**Finding a crystal with the right minimum direct gap among crystals of space group Pnma**

The task is to find, among 13 crystals of space group Pnma, a crystal with a minimum direct gap of 3.08 eV, to within 0.20 eV, calculating one candidate at a time with PBEsol in VASP 6.6.1. The starting point is a set of structures relaxed with PBE, a different method from the one behind these results. To guide the choice, this is the mean atomic mass of every candidate, already known:

```
candidate  mean atomic mass (u)
MgCO3                     16.86
TiO2                      26.62
TiSO5                     22.85
SnAs2S4                   56.68
SrCO3                     29.53
NaCaAsO4                  28.86
Na2S                      26.01
CaCO3                     20.02
PbCO3                     53.44
YF3                       36.48
PbAs2S4                   69.33
BaCO3                     39.47
SrCaGe                    66.78
```

We lean on earlier results for crystals of space group Pnma here, which show that those with a higher mean atomic mass mostly have a smaller minimum direct gap.

The first calculation is for SrCaGe, and the result is 0.44 eV. We're below the target, so we pick YF3, whose mean atomic mass of 36.48 u is lower. That gives 7.49 eV. Drawing a straight line through the last two points, the target should sit near a mean atomic mass of 55.43 u. The closest remaining candidate is SnAs2S4, at 56.68 u, which gives 0.73 eV. The linear estimate from the last two results is a mean atomic mass of about 49.66 u. Of those left, PbCO3 is nearest, with 53.44 u, and it comes out at 3.17 eV. That settles it: this crystal is the one we were looking for.